Using PET-OMat-S in UPET, we searched for the strain along [001] under uniaxial stress at which the uniaxial stress of Mg3MnO4 (C2/m) equalled 3.7 GPa within 0.4 GPa. Only -1.5, -0.75, +0.75 and +1.5 % were open to calculation, so the answer had to be chosen from among these values.

The search started with a run at +0.75 %, which gave 1.9 GPa. The result so far was too low. Since more stretching needs more tensile stress, the next run used +1.5 %, which gave 3.6 GPa. This fell within the tolerance, so the search was complete after two runs.